Young's modulus as a selection criterion within crystals of space group R3m that contain phosphorus

The aim is to find, among 14 crystals of space group R3m that contain phosphorus, a crystal whose Young's modulus is 126 GPa to within 5 GPa. The Young's modulus was computed with PET-OMAD-S in UPET 0.3.1, one candidate at a time.

From earlier calculations, the volume per atom of each candidate is known. We list these values here.

| candidate | volume per atom (Å³) |
|---|---|
| CaTiPN | 14.4 |
| K4ZnAsP | 34.3 |
| Ga5As2PN2 | 17.3 |
| In7SbAs5P | 28.7 |
| ZnInPTe | 26.7 |
| Ga7SbAs5P | 23.1 |
| Al7SbAs5P | 23.3 |
| AlB3As2P2 | 14.6 |
| In5Sb4P | 32.6 |
| LiAlPI | 25.3 |
| In5As2P2N | 24.4 |
| CdSnP2 | 25.3 |
| Al5B2P7 | 17.9 |
| AlGa4P5 | 20.2 |

The choice is guided by earlier results for crystals of space group R3m that contain phosphorus: those with a larger volume per atom mostly have a lower Young's modulus.

The first candidate is AlB3As2P2, whose Young's modulus comes out as 194 GPa. Too high a value calls for a larger volume per atom. The next candidate is Ga7SbAs5P, at 23.1 Å³, and it gives 90 GPa. A straight line through the last two results puts the target at a volume per atom of about 20.2 Å³. Of the candidates left, AlGa4P5 comes nearest (20.2 Å³), and it gives 112 GPa. From the last two results, a straight line suggests a volume per atom of about 18.4 Å³. The nearest candidate still available is Al5B2P7, with 17.9 Å³, and its result is 125 GPa. This crystal therefore meets the requirement, and no further candidates need to be calculated.